We determine, with SevenNet-0 calculations in SevenNet 0.13.0, the pressure that brings the lattice parameter c of Si5Ge (Pmma) to 5.45 Å within 0.01 Å. The available settings are limited to 0, 1.5, 3 and 4.5 GPa.

A first calculation at 0 GPa gives 5.51 Å. So far the value is too high. The next setting, 1.5 GPa, is chosen on the side indicated by the fact that pressure usually shortens the lattice parameters, and it gives 5.48 Å. A linear estimate from the last two runs places the target near 3.0 GPa. The closest setting that can be run is 3 GPa, and it gives 5.45 Å. The result lies within the tolerance, so the search stops here.